## Search over pressure for a target minimum direct gap in Li5BrCl4 (Immm)

The question for this part of the work was at what pressure the minimum direct gap of Li5BrCl4 (Immm) comes to 6.108 eV, within 0.010 eV. We answered it with PBEsol calculations in Quantum ESPRESSO 7.5. The calculations could only be carried out at 0, 2.5, 5, 7.5 and 10 GPa, so the answer has to be read from these settings.

The search opened with a run at 0 GPa, which gave 5.503 eV. Since the first result was too low and had come from a setting at the edge of the range, every remaining candidate lay on a single side of it. The search moved to 5 GPa, and this run gave 6.056 eV.

Since the previous step moved the right way without reaching the target, the next run was placed further on, at 7.5 GPa, giving 6.083 eV. A linear estimate from the latest two points places the target at roughly 9.8 GPa, and the run at the nearest setting, 10 GPa, returned 6.107 eV. Since this is within the tolerance, the search was complete.

For reference, every run mentioned above is collected in the following table in the order it was carried out.

```
pressure (GPa)	minimum direct gap (eV)
0	5.503
5	6.056
7.5	6.083
10	6.107
```